Calculations with PET-OMat-S in UPET 0.3.1 were used to find the strain along [010] under uniaxial stress at which the volume per atom of Zr2Hf3N5 (R-3m) came to 11.77 Å³, to within 0.02 Å³. Runs were available for -3, -1.5, 0, +1.5 and +3 %, and only for these.

A first run was made at 0 %. It gave 11.85 Å³. -3 % was run next and gave 11.69 Å³. It lay on the side indicated by physics, since stretching a crystal usually gives it more volume and the value so far had been too high. From the last two runs, a linear estimate placed the target near -1.5 %. Since -1.5 % was the closest available setting, it was used, giving 11.77 Å³. Since this met the target within the tolerance, the search was complete after three runs.